## Search for a target minimum direct gap among crystals of space group Pm

Calculations with LDA in Quantum ESPRESSO are used to identify, among 13 crystals of space group Pm, a crystal with a minimum direct gap of 1.391 eV, within 0.100 eV. Candidates are taken one at a time.

Earlier calculations give the following values of mean nearest-neighbour distance for the candidates.

\begin{tabular}{lr}
\hline
candidate & mean nearest-neighbour distance (Å) \\
\hline
ZrMoO5 & 1.8709 \\
TaVO5 & 1.8103 \\
Ge2SiN4 & 1.7728 \\
GaIn7As2P6 & 2.4841 \\
Al3GaSb4 & 2.6301 \\
In7BAs2P6 & 2.3836 \\
GaAl3As4 & 2.4349 \\
AlIn7As2P6 & 2.4862 \\
Si2Ge3SnN8 & 1.7880 \\
Si5GeN8 & 1.7306 \\
HfSiC2 & 1.9439 \\
GeSn5N8 & 1.9643 \\
Hf5GeN8 & 1.9844 \\
\hline
\end{tabular}

Previous results for crystals of space group Pm show mean nearest-neighbour distance and minimum direct gap varying in opposite directions in most cases, those with a larger mean nearest-neighbour distance having a smaller minimum direct gap. This was used to direct the search.

The first candidate is Al3GaSb4, with a calculated minimum direct gap of 0.528 eV. This result is too low, so a crystal with a smaller mean nearest-neighbour distance is taken next: In7BAs2P6, with 2.3836 Å. It gives 0.148 eV. The calculation for In7BAs2P6 moved the result away from the target, in contradiction to the rule of thumb. The mean nearest-neighbour distance alone does not decide the outcome, and further candidates are calculated. Since the result is too low, Hf5GeN8 is chosen next for its smaller mean nearest-neighbour distance of 1.9844 Å. Its calculated value is 1.399 eV. As the result lies within the tolerance, the search ended with this crystal.